To find a mean nearest-neighbour distance of 2.41 Å within 0.02 Å among 8 crystals of two elements, we calculated the candidates one at a time with r2SCAN+rVV10 in VASP 6.6.1.

We already have the mean atomic mass for all candidates, as shown here:

| candidate | structure | mean atomic mass (u) |
|---|---|---|
| SiSn | Cm | 73 |
| Ge3Sn | P3m1 | 84 |
| Nb2W | I4/mmm | 123 |
| Al3Ir | Pmm2 | 68 |
| PdRh3 | Cu3Au type | 104 |
| ErTl3 | Cu3Au type | 195 |
| ZrSe2 | fluorite | 83 |
| SiGe | Pmm2 | 50 |

Earlier results for crystals of two elements show that those with a higher mean atomic mass mostly have a larger mean nearest-neighbour distance. This helps decide which candidate to try next. A first calculation for Nb2W gives a mean nearest-neighbour distance of 2.79 Å. Since that is too high, we pick Al3Ir, whose mean atomic mass is lower at 68 u. Its result is 2.65 Å. Too high. We move to a lower mean atomic mass and try SiGe (50 u), which gives 2.38 Å. We stopped here without finding a suitable crystal. Judging by the data collected and the rule that guided the choices, a mean atomic mass from 50 u to 68 u is what's needed. None of the candidates not yet computed sits in that window. The best we got was 2.38 Å, for SiGe.